Among 10 films that contain tantalum, we look for a work function of 4.709 eV within 0.040 eV. Candidates are run one after another with PBE in Quantum ESPRESSO 7.5. From earlier calculations, the mean nearest-neighbour distance of every candidate is already known:

```
candidate      crystal structure                     film  mean nearest-neighbour distance (Å)
TaVP2(010)                  Imm2                    4.9 Å                                2.392
TaNbP2(010)                   Cm                    5.0 Å                                2.459
Ti4Ta(10-10)                   –  13 Å, Ta at the surface                                2.810
Hf2TaC3(001)              I4/mmm                   13.7 Å                                2.220
HfTaSi(110)                 Fmmm                    8.9 Å                                2.654
TaW(010)                    Cmmm                    4.6 Å                                2.679
TaW2N3(10-10)              P-62c                   13.0 Å                                2.164
Ta2Au(001)                     –  10 Å, Au at the surface                                2.842
TaW2(10-10)                P-3m1                   15.8 Å                                2.695
TaVC2(11-20)                R-3m                    9.2 Å                                2.085
```

For films that contain tantalum, earlier results mostly pair a larger mean nearest-neighbour distance with a larger work function. Candidates are picked with this in mind.

1. The first candidate is TaVC2(11-20), with a work function of 4.120 eV.
2. Below target, so we choose a larger mean nearest-neighbour distance. TaVP2(010) (2.392 Å) gives 4.713 eV.

The search is therefore over: this crystal meets 4.709 eV.